# Search for a given surface energy among films with (001) faces that contain molybdenum

The question was which of 10 films with (001) faces that contain molybdenum had a surface energy of 2.63 J/m², within 0.08 J/m². The surface energy was calculated for one candidate at a time with PET-MAD-S 1.6 in UPET.

Earlier calculations had given the mean nearest-neighbour distance for each candidate, listed in the table below.

| candidate | crystal structure | film | mean nearest-neighbour distance (Å) |
|---|---|---|---|
| Co2MoB4(001) | Immm | 12.4 Å | 1.920 |
| Ta2MoSi6(001) | C222 | 19.6 Å | 2.554 |
| Ta2Mo(001) | Fmmm | 13.6 Å | 2.695 |
| TiMo(001) | P2_1/m | 10.1 Å | 2.565 |
| Ta2Nb2Mo2C3(001) | C2/m | 20.9 Å | 2.139 |
| CaMoO4(001) | I4_1/a | 5.7 Å | 1.859 |
| W3Mo4(001) | C2/m | 10.5 Å | 2.619 |
| WMo2Si6(001) | C222 | 6.6 Å | 2.538 |
| Ta2Mo5(001) | I4/mmm | 11.1 Å | 2.700 |
| In2MoO6(001) | P4_2/mnm | 19.3 Å | 1.960 |

For films with (001) faces that contain molybdenum, earlier results indicated that the surface energy was mostly higher where the mean nearest-neighbour distance was larger. This rule guided the search. The calculation for Ta2Mo5(001), the starting candidate, gave 3.65 J/m². To bring the value down, Ta2Nb2Mo2C3(001) was calculated next, its mean nearest-neighbour distance being 2.139 Å and thus smaller. The result was 2.50 J/m². Since the value fell short of the target, the next candidate was WMo2Si6(001), with a larger mean nearest-neighbour distance of 2.538 Å. Its result was 1.91 J/m². WMo2Si6(001) went against the expected trend, moving away from the target, which showed that more than the mean nearest-neighbour distance mattered. A candidate with a larger mean nearest-neighbour distance was needed because the result was too low. Ta2Mo(001), with 2.695 Å, gave 2.61 J/m². This was the crystal sought, and the search ended after four runs.